Finding the biaxial strain in the (100) plane that gives HfNb2VN4 (P2/m) the wanted in-plane stress

The task is to find the biaxial strain in the (100) plane at which the in-plane stress of HfNb2VN4 (P2/m) reaches −3.600 GPa, within 0.700 GPa. We answer this with LDA calculations in VASP. The available settings are -1.6, -0.8, +0.8 and +1.6 %. Nothing in between can be computed.

Starting at +1.6 %, we obtain 7.303 GPa. We know that more stretching needs more tensile stress. With the current value too high, that points towards −0.8 %, and the run there gives −3.666 GPa. That is close enough to −3.600 GPa, and the search ends after two runs.